Target minimum direct gap for ZrSeS (single layer): search over the biaxial strain in its plane

The question is at which biaxial strain in its plane the minimum direct gap of ZrSeS (single layer) reaches 1.236 eV, within 0.006 eV. It is answered by optB88-vdW calculations in CP2K 2026.2. Runs may be carried out at -1.5, 0, +1.5 and +3 %, and at no other settings.

First, 0 % is tried. This gives 1.225 eV.

The result is too low, and the direction cannot be told from a single run. At +1.5 %, 1.256 eV is then found. Between the neighbouring settings 0 % and +1.5 % the target of 1.236 eV is crossed, yet neither result falls within the tolerance. The best result, 1.225 eV, was obtained at 0 %. If a straight line is drawn between the two results, 1.236 eV is reached at about +0.5 %.